# NaPb3 (P4/mmm): finding the biaxial strain in the (110) plane that gives the wanted density

Target: a density of 9.256 g/cm³ for NaPb3 (P4/mmm), within 0.007 g/cm³. To get there, the biaxial strain in the (110) plane is changed and each run is calculated in GPAW 26.7.0 with r2SCAN. Calculations are limited to -2.25, -1.5, -0.75 and 0 %.

Starting at 0 %, the calculation gives 9.198 g/cm³. Stretching a crystal usually lowers its density. With the value too low, that points to -1.5 % as the next setting. Result: 9.261 g/cm³. Target reached, and the search ends after two runs.